Calculations with PBE in VASP 6.6.1 were run one candidate at a time to find which of 15 crystals of space group R-3m gives a formation energy of -0.974 eV/atom within 0.070 eV/atom. Known values of the mean atomic mass for the candidates are tabulated below.

| candidate | mean atomic mass (u) |
|---|---|
| TbCo12B6 | 49.00 |
| In4Ni10Re5Sb | 104.95 |
| HfSn3O8 | 55.22 |
| Nd2Ga2Co15 | 69.05 |
| VFe2Ni | 55.33 |
| TaMo3N4 | 65.60 |
| LiInAg6O4 | 69.41 |
| AlIn3Cd2O8 | 51.73 |
| V3Pd5Pb2 | 109.93 |
| In4AuIr | 141.41 |
| LiCoO2 | 24.47 |
| Sc3Al4InN8 | 29.35 |
| Mn7Ga13Ni6 | 63.20 |
| Zn2CrAl3S8 | 37.16 |
| TiPt | 121.47 |

The candidates were ordered using a trend found in earlier results for crystals of space group R-3m: those with a higher mean atomic mass mostly had a higher formation energy. Mn7Ga13Ni6 was calculated first. Its formation energy came out at -0.177 eV/atom. Since the value exceeded the target, LiCoO2 was chosen for its lower mean atomic mass of 24.47 u. The result was -1.515 eV/atom. A straight-line estimate through the two latest results pointed to a mean atomic mass near 40.13 u. Among the candidates left, Zn2CrAl3S8 (37.16 u) was closest. Its result was -0.955 eV/atom. The requirement was met, and no further crystals were examined.